**The density of states near the Fermi level of crystals of space group R3m and the search for a target value**

We want to find which of 10 crystals of space group R3m has a density of states near the Fermi level of 0.372 states/eV per atom, within 0.020 states/eV per atom. We calculate the density of states near the Fermi level for one candidate at a time with rMS-RPBEl in VASP 6.6.1. Before these calculations, we relax the crystal structures with r2SCAN.

The table below lists the known mean atomic mass of each candidate.

| candidate | mean atomic mass (u) |
|---|---|
| Sr2HgPt | 142.73 |
| CoNiPtSi3 | 66.16 |
| Sr2LiPt | 94.32 |
| Sr2ZnPt | 108.93 |
| SrZrPI | 84.18 |
| Ta2Nb2VC5 | 65.87 |
| AlGa4As4N | 61.96 |
| Sr2AgPt | 119.55 |
| Ga4SbAs4N | 71.43 |
| Sr2CdPt | 120.68 |

Earlier results for crystals of space group R3m show that those with a higher mean atomic mass mostly have a higher density of states near the Fermi level. I use this to guide the choice.

The first candidate is Sr2HgPt, and its density of states near the Fermi level is 0.582 states/eV per atom. To bring the result down, we look for a crystal with a lower mean atomic mass. Sr2AgPt, at 119.55 u, gives 0.639 states/eV per atom. For Sr2AgPt, the result departs from the target, which the rule of thumb does not predict. Other factors besides the mean atomic mass play a role, so we continue. Because the result is too high, we move to a lower mean atomic mass and choose Sr2LiPt (94.32 u). Its result is 0.643 states/eV per atom. Against the rule of thumb, Sr2LiPt takes us further from the target. The mean atomic mass alone does not decide the outcome, and we go on. Since the last value is too high, the next candidate is AlGa4As4N, with a lower mean atomic mass of 61.96 u. We obtain 0.030 states/eV per atom. A straight line through the last two results places the target at a mean atomic mass of about 80.01 u. Of the remaining candidates, SrZrPI comes closest (84.18 u), and it gives 0.360 states/eV per atom. That is close enough to 0.372 states/eV per atom, and the search ends with this crystal.